# Tuning the maximum zone-centre phonon frequency without LO shift of Al2Ga3InN6 (P-4m2) through the biaxial strain in the (110) plane

This search looks for the biaxial strain in the (110) plane that gives Al2Ga3InN6 (P-4m2) a maximum zone-centre phonon frequency without LO shift of 760 cm⁻¹, within 1 cm⁻¹. Each run is a calculation with PET-OMat-S in UPET. Runs were possible at a fixed set of values, namely -2.25, -1.5, -0.75 and 0 %.

A first run at -2.25 % returns 764 cm⁻¹. The first run sat at one end of the range of settings, and its result came out too high. That leaves settings on one side only. The next run, at -1.5 %, gives 760 cm⁻¹. That is within the tolerance, so the search ends here.